### Which of the films with (11-20) faces has the desired electron affinity?

The question is which of 12 films with (11-20) faces has an electron affinity of 2.9 eV, within 0.1 eV. The electron affinity was calculated for one candidate at a time, with r2SCAN+D4 in VASP. The crystal structures had been relaxed with r2SCAN before these calculations.

From earlier calculations, the band gap is already available for all candidates:

```
candidate        crystal structure             film  band gap (eV)
SbAs(11-20)                    R3m           10.1 Å          0.248
BaMgC2O6(11-20)               R-3m           10.1 Å          4.443
SrZn2N2(11-20)               P-3m1            7.1 Å          0.633
GaInP2(11-20)                 P3m1            8.0 Å          1.966
SiC(11-20)                wurtzite  9.2 Å, H-capped          3.245
Ga2AsN(11-20)                 P3m1            7.1 Å          0.876
GaAs(11-20)               wurtzite           10.2 Å          1.569
Cs2O(11-20)                   R-3m            8.3 Å          1.034
MgCdS2(11-20)                  R3m            8.1 Å          2.903
MgS2(11-20)                   R-3m            9.8 Å          1.458
MgTe(11-20)               wurtzite           13.8 Å          3.281
Hg2TeS(11-20)                  R3m            8.8 Å          0.993
```

Earlier results for films with (11-20) faces show that those with a larger band gap mostly have a smaller electron affinity, and this is used to guide the choice of candidates.

The first candidate is Hg2TeS(11-20), with a calculated electron affinity of 4.4 eV.

The value is too high. Moving to a larger band gap, the next candidate was MgCdS2(11-20), with 2.903 eV, and it gave 3.6 eV.

Since the result is above the target, I chose a crystal with a larger band gap, namely MgTe(11-20) (3.281 eV), which gave 2.9 eV.

This crystal is therefore the one that was sought.